# A target band gap and where to find it among crystals that contain gallium

Among 12 crystals that contain gallium, one is sought whose band gap is 5.471 eV within 0.100 eV. Calculations with r2SCAN+rVV10 in VASP are run on one candidate after another. The structures come from an earlier relaxation with PBEsol.

Already known for all candidates is the mean atomic mass, listed below.

| candidate | structure | mean atomic mass (u) |
|---|---|---|
| GaW3N | Pm-3m | 127.05 |
| Li2Ga2Te3Se | Fmm2 | 76.89 |
| BaAl2Ga2 | C2/m | 66.15 |
| GaCuSeS | P3m1 | 61.08 |
| Al5Ga2InAs2N6 | Imm2 | 38.94 |
| YGaCu2S4 | I-4 | 51.75 |
| Ga3AlN4 | Cm | 36.52 |
| GaInCu2O4 | P2/m | 46.95 |
| Ga3AlN4 | P3m1 | 36.52 |
| Al3GaO6 | R-3 | 24.67 |
| Mg4Ga2O7 | P6_3/mmc | 26.82 |
| La2AlGaNi8 | P-6m2 | 70.34 |

We can use a trend seen before in crystals that contain gallium: a higher mean atomic mass mostly comes with a smaller band gap. It points to the next candidate. Candidate one is Al5Ga2InAs2N6, which gives 0.000 eV. The result is too low. We move to Al3GaO6, whose mean atomic mass is lower at 24.67 u, and get 5.535 eV. That matches 5.471 eV within the tolerance, so this is our crystal.